At which share of Se replaced by S does AlAgSe2 (I-42d) attain a band gap of 1.95 eV, within 0.04 eV? The question was addressed by a series of r2SCAN calculations in the unnamed plane-wave code. The runs are restricted to the settings 0, 25, 50, 75 and 100 %.

The first run, at 100 %, gave 2.51 eV. The first run was made at the extreme end of the available settings, and its result was too high. Only settings on one side therefore remain, and 50 % was taken next. It gave 2.09 eV.

From a straight line through the last two points, the target is expected at approximately 33 %, so the nearest available setting, 25 %, was used next, giving 1.97 eV. With this result inside the tolerance, the search was concluded after three runs.